At which biaxial strain in the (001) plane does the volume per atom of Ag3Sb (Pmm2) come to 18.800 Å³, within 0.010 Å³? Calculations with PBEsol, carried out in VASP, are used to answer this. The settings for which runs can be made are limited to -0.5, 0, +0.5 and +1 %. Values between or beyond these cannot be calculated.

The search begins at 0 %, where the result is 18.839 Å³.

The result so far is too high, and since stretching a crystal usually gives it more volume, the setting -0.5 % is the appropriate next step. It gives 18.768 Å³.

The target of 18.800 Å³ lies between the results for -0.5 % and 0 %, which are neighbouring settings, but neither result is within the tolerance. The closer of the two is -0.5 %, with 18.768 Å³. A straight line between the two results reaches the target at about -0.27 %.